### The Grüneisen parameter of crystals of two elements and the search for a target value

I wanted to find out which of 10 crystals of two elements had a Grüneisen parameter of 2.484, within 0.070. The candidates were calculated one at a time with PET-OMAD-S in UPET 0.3.1. For each candidate, the bulk modulus was known from earlier calculations. The values were as follows.

```
candidate           bulk modulus (GPa)
Si3Sn (P3m1)                     70.72
Ni3Ge (Cu3Au type)              208.22
ScRu (CsCl type)                141.10
Be5Pd (F-43m)                   145.70
SrLi (CsCl type)                 12.15
SnTe (R3m)                       43.40
Mg2Ge (Pnma)                     51.10
SiGe5 (I-4m2)                    68.53
Pd3Rh (Cu3Au type)              209.64
Si7C (P-4m2)                    104.97
```

Since earlier results for crystals of two elements mostly paired a higher bulk modulus with a larger Grüneisen parameter, this was used to decide which candidate to try. The search began with Ni3Ge. Its Grüneisen parameter came out as 2.143. The value was too low. The next candidate therefore had a higher bulk modulus: Pd3Rh, with 209.64 GPa, which gave 2.466. This identified the crystal that had been sought, so no more candidates were checked.